## Dependence of the volume per atom of La2O3 (P-3m1) on biaxial strain in the (10-10) plane

Calculations with LDA in VASP are used to locate the biaxial strain in the (10-10) plane at which the volume per atom of La2O3 (P-3m1) equals 15.9 Å³ to within 0.1 Å³. Runs are available only at -2.4, -1.2, 0, +1.2 and +2.4 %.

Run 1 at 0 %: 15.6 Å³. The result so far is too low. Since stretching a crystal usually gives it more volume, the next run uses +1.2 %, which gives 15.7 Å³. A straight line through the last two runs reaches the target at about +3.6 %. The nearest available setting, +2.4 %, gives 15.9 Å³. This is within the tolerance, and the search ends.